### Finding the pressure that gives RbGeI3 (cubic perovskite) a chosen minimum direct gap

This page records a search for the pressure at which the minimum direct gap of RbGeI3 (cubic perovskite) comes to 0.27 eV, with a tolerance of 0.02 eV. All runs use LDA in PySCF. For the structures, we used geometries relaxed with PBE. Any answer must be taken from the settings that can actually be run, which are 0, 0.5, 1, 1.5 and 2 GPa.

A first calculation at 2 GPa yields 0.18 eV. The first setting tried sits at the edge of the range, and the result was too low. Only settings on one side are left to try. 1 GPa comes next and yields 0.34 eV. On a straight line through the two most recent points, the target would be met at about 1.44 GPa. The closest available setting, 1.5 GPa, gives 0.26 eV. That is close enough to the target of 0.27 eV, and the search stops after three runs.